Locating a specified maximum gap near the Fermi level among point defects in crystals that contain silicon

Which of 13 point defects in crystals that contain silicon has a maximum gap near the Fermi level of 0.56 eV within 0.09 eV? Candidates are calculated one at a time with GFN1-xTB in tblite.

Distance to the site's neighbours for each candidate, from earlier calculations:

| candidate | crystal structure | defect | mean distance to neighbours (Å) |
|---|---|---|---|
| Si5SnC6 | Cm | P-doped, cell of 24 atoms | 2.29 |
| Si5Ge3 | Cm | Al-doped, cell of 32 atoms | 2.49 |
| Si2C3 | I-4m2 | 8.33% B | 1.99 |
| Si3Ge7 | R3m | Ga-doped, cell of 30 atoms | 2.55 |
| Si3N4 | I-43d | Se-doped, cell of 28 atoms | 2.28 |
| SiC7 | P-43m | B-doped, cell of 32 atoms | 1.73 |
| SiC | P6_3mc | P-doped, −1% biaxial strain in the (0001) plane, cell of 32 atoms | 2.20 |
| Si7Ge8Sn | Cm | Al-doped, cell of 32 atoms | 2.49 |
| SiC5 | P3m1 | Al-doped, +0.75% biaxial strain in the (0001) plane, cell of 54 atoms | 1.89 |
| Si7SnC8 | R3m | 12.5% B | 2.05 |
| Si3C5 | P-43m | B-doped, cell of 32 atoms | 1.75 |
| Si7Ge3 | R3m | Ga-doped, cell of 30 atoms | 2.53 |
| SiGe | wurtzite | As-doped, cell of 36 atoms | 2.48 |

The choice of candidate follows a trend seen in earlier results for point defects in crystals that contain silicon. There, a larger distance to the site's neighbours mostly comes with a smaller maximum gap near the Fermi level.

1. Al-doped Si5Ge3 is calculated first. Its maximum gap near the Fermi level is 0.20 eV.
2. Since the value falls short of the target, As-doped SiGe is chosen next for its smaller distance to the site's neighbours of 2.48 Å. Result: 0.52 eV.

This is the crystal sought, and the search ends.